Here we have 11 crystals that contain selenium. We want one whose formation energy is -0.87 eV/atom, give or take 0.02 eV/atom. The runs use RPBE+D3 in VASP, one candidate at a time.

For each candidate, earlier calculations provide the volume per atom. The following table collects them.

| candidate | volume per atom (Å³) |
|---|---|
| Al4SeS3 (P-3m1) | 22.80 |
| In2TeSe (R3m) | 33.88 |
| Ga2TeSe (R3m) | 28.35 |
| Bi2TeSeS (Pm) | 30.50 |
| Mg2Hg4Te3Se3 (P3m1) | 32.01 |
| AlGaIn2Se6 (P-6m2) | 25.24 |
| KLiH2Se2 (P-4m2) | 22.81 |
| Al4SeS3 (P-6m2) | 22.81 |
| BiSbTe2Se (R3m) | 32.26 |
| Mg2Zn4Te3Se3 (P3m1) | 27.15 |
| Bi2SeS2 (P2/m) | 27.73 |

The volume per atom helps us here. In earlier results for crystals that contain selenium, crystals with a larger volume per atom mostly also had a higher formation energy.

We begin with Mg2Hg4Te3Se3 and obtain -0.32 eV/atom. The result is too high. A crystal with a smaller volume per atom should help. We choose KLiH2Se2, at 22.81 Å³, and get -0.56 eV/atom. The value is above the target. Next comes Al4SeS3 (P-3m1), whose volume per atom is smaller at 22.80 Å³. The result is -0.87 eV/atom. It is within the tolerance, so the search ends with this crystal.